This search looks for a crystal with a band gap of 2.23 eV, within 0.08 eV, among 10 crystals of space group R3m. The band gap is calculated with revPBE in FLEUR MaX-R8.1, one candidate at a time. PBEsol was used for an earlier relaxation of the crystal structures.

For all candidates, the mean atomic mass is known in advance. It is listed in the following table.

| candidate | mean atomic mass (u) |
|---|---|
| GeTe | 100.1 |
| GaInCdO4 | 51.6 |
| ZrCdSb2 | 111.8 |
| GeS | 52.3 |
| SnSeS | 76.6 |
| LuScO3 | 53.6 |
| GeSe | 75.8 |
| YScN2 | 40.5 |
| MgCdSeS | 61.9 |
| BaTiO3 | 46.6 |

Earlier results for crystals of space group R3m show that those with a higher mean atomic mass mostly have a smaller band gap. This guides the choice of candidates.

1. The search begins with GeTe, which gives a band gap of 0.40 eV.
2. The target is higher than this result. The next choice is MgCdSeS, whose mean atomic mass is lower, at 61.9 u. It gives 1.86 eV.
3. From the two latest results, a linear estimate puts the target at a mean atomic mass of 52.2 u. The next candidate is GeS, whose mean atomic mass is 52.3 u. The calculation gives 0.28 eV.
4. GeS breaks the expected tendency. Its result is further from the target than before. The mean atomic mass is therefore not the only factor. Since the value is too low, the next crystal needs a lower mean atomic mass. YScN2 has a mean atomic mass of 40.5 u. Its calculated value is 2.28 eV.

The target of 2.23 eV is met by this crystal. The search stops after four runs.